Which of 14 crystals of space group R-3m has a maximum zone-centre phonon frequency without LO shift of 560 cm⁻¹, within 20 cm⁻¹? The maximum zone-centre phonon frequency without LO shift is calculated for one candidate at a time with PET-OMAD-S in UPET 0.3.1.

Earlier calculations provide the volume per atom for every candidate, as shown below.

| candidate | volume per atom (Å³) |
|---|---|
| Al2Cu5Ag | 12.738 |
| RbLuTe2 | 35.202 |
| Zn3In2 | 19.955 |
| Zn5Ga3 | 15.573 |
| K3Cu3Sb2 | 27.006 |
| HfTaC2 | 11.503 |
| Ba2PCl | 34.190 |
| NaSbN2 | 12.616 |
| Sc2GaInN4 | 11.059 |
| AgBiTe2 | 28.153 |
| Li4Au | 17.546 |
| PdRuO2 | 11.111 |
| Bi4S3 | 27.347 |
| LiMoS2 | 14.776 |

The choice is guided by earlier results for crystals of space group R-3m, in which the maximum zone-centre phonon frequency without LO shift is mostly lower where the volume per atom is larger.

1. The first calculation, of Ba2PCl, yields 218 cm⁻¹.
2. Since the value is too low, Zn3In2 follows, with its smaller volume per atom of 19.955 Å³. The result is 203 cm⁻¹.
3. Zn3In2 moves the result away from the target, so more than volume per atom matters. To raise the result, PdRuO2, with a smaller volume per atom of 11.111 Å³, is calculated next: 662 cm⁻¹.
4. The last two results, joined by a straight line, point to a volume per atom near 13.076 Å³. Among those left, Al2Cu5Ag at 12.738 Å³ is closest, and it gives 275 cm⁻¹.
5. From the last two results, a linear estimate gives a volume per atom of about 11.540 Å³. The closest candidate left is HfTaC2 (11.503 Å³), which gives 697 cm⁻¹.
6. Too high, so the search turns to a larger volume per atom, choosing NaSbN2 (12.616 Å³), which gives 561 cm⁻¹.

This meets the target of 560 cm⁻¹ within the tolerance, so the crystal is the one looked for.